# Dependence of the mean nearest-neighbour distance of LiRh2As (Heusler) on pressure

The aim is to find the pressure at which the mean nearest-neighbour distance of LiRh2As (Heusler) reaches 2.520 Å, within 0.002 Å. Calculations with PBEsol in GPAW 26.7.0 are used to answer this. Because the runs were restricted to 0, 3, 6 and 12 GPa, intermediate settings are not considered here.

For the first run, at 0 GPa, the value obtained is 2.546 Å.

It is known that pressure usually brings the atoms closer together. With the current value too high, the search therefore continues at 6 GPa, where the result is 2.520 Å.

That value is acceptable, and the search is complete.